# Finding the strain along [0001] under uniaxial stress that gives Li3Bi (P6_3/mmc) a chosen minimum direct gap

We want the minimum direct gap of Li3Bi (P6_3/mmc) at 0.98 eV, within 0.01 eV. Calculations with PBE+D3 in GPAW 26.7.0 tell us which strain along [0001] under uniaxial stress achieves this. PBE supplies the relaxed structures on which these calculations rest. Runs are available at -2.4, -1.6, -0.8 and 0 % and at no other setting, so the answer must be one of these.

We start with 0 % and obtain 0.89 eV. Our first choice is the setting at one end of the range, and the result is too low. Only one side is left to search. We continue with -0.8 %, which gives 0.94 eV.

We fit a straight line to the last two runs and read off about -1.44 %. The run at -1.6 %, nearest to that, gives 0.98 eV. This is within the tolerance, so the search stops here.

For reference, the table sets out all the runs so far, from first to last.

| strain (%) | minimum direct gap (eV) |
|---|---|
| 0 | 0.89 |
| -0.8 | 0.94 |
| -1.6 | 0.98 |